The task is to find which of 12 crystals of space group P-4m2 has a minimum direct gap of 0.760 eV, to within 0.090 eV. We work through the candidates one by one. The calculations use PBEsol in GPAW. Below is the volume per atom of each candidate. These numbers are from earlier calculations.

<table>
<tr><th>candidate</th><th>volume per atom (Å³)</th></tr>
<tr><td>ZrHf3O8</td><td>10.944</td></tr>
<tr><td>MgCdSe2</td><td>27.041</td></tr>
<tr><td>Cd4Te3Se</td><td>32.318</td></tr>
<tr><td>Si3Ge</td><td>20.763</td></tr>
<tr><td>KInSe2</td><td>34.101</td></tr>
<tr><td>YTaO4</td><td>11.204</td></tr>
<tr><td>CsKMgSe2</td><td>33.458</td></tr>
<tr><td>Y2TaNbO8</td><td>14.499</td></tr>
<tr><td>B2BiAs</td><td>16.644</td></tr>
<tr><td>HfPbO4</td><td>11.952</td></tr>
<tr><td>MgHgSe2</td><td>27.523</td></tr>
<tr><td>CaCdO2</td><td>16.453</td></tr>
</table>

For crystals of space group P-4m2, earlier results show that the volume per atom and the minimum direct gap mostly move in opposite ways. So a larger volume per atom points to a smaller minimum direct gap. I chose candidates with this in mind.

For Cd4Te3Se, the first candidate, we get 0.540 eV. The value is too low, so the next crystal needs a smaller volume per atom. We try MgHgSe2 (27.523 Å³) and get 0.619 eV. A linear estimate from the last two results gives a volume per atom of about 18.965 Å³. Si3Ge is the closest of the remaining candidates, with 20.763 Å³. It gives 0.531 eV. Si3Ge did not behave as expected. Its result is further from the target. This shows that volume per atom is not the only factor. We keep searching. Since the result is too low, we look for a smaller volume per atom. B2BiAs has 16.644 Å³. Its result is 0.745 eV. That matches the target of 0.760 eV within the tolerance. The search ends with this crystal.